Which of the crystals of the Cu3Au type that contain silver has the wanted minimum optical phonon frequency

The task was to find a crystal with a minimum optical phonon frequency of 96 cm⁻¹, within 3 cm⁻¹, among 12 crystals of the Cu3Au type that contain silver. Calculations used PBEsol in GPAW, one crystal after another. We started from earlier results. The table gives the mean nearest-neighbour distance for each candidate.

| candidate | mean nearest-neighbour distance (Å) |
|---|---|
| Ag3Hg | 2.9220 |
| Al3Ag | 2.8548 |
| Ag3Pt | 2.8342 |
| CuAg3 | 2.7964 |
| AgW3 | 2.8064 |
| AgMo3 | 2.7898 |
| Zr3Ag | 3.0670 |
| InAg3 | 2.9236 |
| AgAu3 | 2.8906 |
| ZnAg3 | 2.8277 |
| Ti3Ag | 2.8529 |
| AgPt3 | 2.7871 |

We relied on a trend seen in crystals of the Cu3Au type that contain silver. Where the mean nearest-neighbour distance was larger, the minimum optical phonon frequency was mostly lower. The next candidate was picked on that basis.

A first calculation on Ag3Pt gave a minimum optical phonon frequency of 118 cm⁻¹.

This was too high. We picked InAg3, with a larger mean nearest-neighbour distance of 2.9236 Å. The result was 98 cm⁻¹.

This crystal met the target of 96 cm⁻¹. The search ended.